### Density of HfTi3O8 (Cm) as a function of biaxial strain in the (001) plane

We asked at which biaxial strain in the (001) plane the density of HfTi3O8 (Cm) reaches 5.235 g/cm³, to within 0.010 g/cm³, and answered this with PBEsol calculations in VASP 6.6.1. Only the settings -2, -1, 0, +1 and +2 % are accessible in these calculations.

Starting at 0 %, we obtain 5.204 g/cm³. Our value is too low. We know that stretching a crystal usually lowers its density, so the next setting to try is −2 %, and it yields 5.300 g/cm³. Fitting a straight line to the last two points gives an estimate of about −0.6 %. The next run is at the nearest available setting, −1 %, and gives 5.254 g/cm³. Settings −1 % and 0 % are adjacent, and their results enclose the target of 5.235 g/cm³. Neither is close enough, however. The best available choice is −1 %, which gives 5.254 g/cm³. Drawing a straight line between the two results, one would expect the target near −0.6 %.

For reference, every run discussed so far is collected in the following table in the order it was made.

| strain (%) | density (g/cm³) |
|---|---|
| 0 | 5.204 |
| −2 | 5.300 |
| −1 | 5.254 |